The biaxial strain in the (010) plane at which the maximum atomic spin moment of Ti3Cr2N5 (C2/m) reaches 2.18 μB, within 0.01 μB, is sought by calculations with rVV10 in VASP 6.6.1. All calculations were performed on structures relaxed with PBEsol. Calculations are available for -0.8, 0, +0.8 and +1.6 % only.

A first run at 0 % gives 2.11 μB.

With the value too low and only one run available, the direction is unknown. A second run is therefore made at +1.6 %, giving 2.18 μB. The target is thus met within the tolerance after two runs.